Calculations with PET-OMAD-S in UPET are used to find the share of N replaced by C at which the lattice parameter b of TaNbN2 (Pmm2) equals 2.9805 Å to within 0.0050 Å. Only the settings 0, 25, 50, 75 and 100 % were available for the runs.

First, 25 % is tried, giving 2.9507 Å. Since the value is too low and one run alone cannot show the direction, a second run follows at 0 %, giving 2.9318 Å.

Linear estimation from the last two runs gives about 64 %. Of the available settings, 75 % lies nearest, and it yields 2.9945 Å. A straight line through the last two runs reaches the target at about 58 %. The nearest available setting is 50 %, and it gives 2.9696 Å. Neither of the adjacent settings 50 % and 75 % meets the tolerance, although the target of 2.9805 Å lies between their results. The closest result belongs to 50 %, with 2.9696 Å. A linear estimate between the two puts the crossing at roughly 61 %.